Calculations with PBEsol in GPAW are used to find which of 14 films with (010) faces that contain oxygen has an ionisation energy of 5.8 eV to within 0.1 eV, treating one candidate at a time. Earlier calculations provide the mean nearest-neighbour distance for every candidate. These values are given in the following table.

```
candidate      crystal structure                     film  mean nearest-neighbour distance (Å)
Ta2O5(010)                  Cmmm                   19.5 Å                                1.933
MgZnO2(010)               Pmc2_1                    5.6 Å                                1.894
Ge2N2O(010)               Cmc2_1                    5.8 Å                                1.776
TiO2(010)                   Pbca                    9.2 Å                                1.850
CdGeSnO4(010)                  –  10 Å, Ge at the surface                                2.066
ScOF(010)                 P2_1/c                    7.7 Å                                1.991
Ge2PNO(010)                   Cc                    9.3 Å                                1.896
ZrO2(010)                 P2_1/c                   10.4 Å                                2.027
HfO2(010)                 P2_1/c                   10.3 Å                                2.031
Nb2O5(010)                  Pmmn                   12.9 Å                                1.845
ZrHfO4(010)                   Pc                   10.5 Å                                2.007
ZrGeO4(010)                 Cmmm                   13.4 Å                                1.932
Na2SO4(010)                 Fddd                    9.8 Å                                1.729
Pb2O3(010)                  Cmcm                   11.1 Å                                2.220
```

For films with (010) faces that contain oxygen, the ionisation energy is mostly lower where the mean nearest-neighbour distance is larger, according to earlier results. This relation informs the selection. The search starts with Ta2O5(010), for which the calculation gives 5.6 eV. Because the result lies below the target, the choice falls on a crystal with a smaller mean nearest-neighbour distance, namely Ge2PNO(010) (1.896 Å). The calculated value is 5.7 eV. This satisfies the tolerance, so the crystal is the one sought. The search required two runs in total.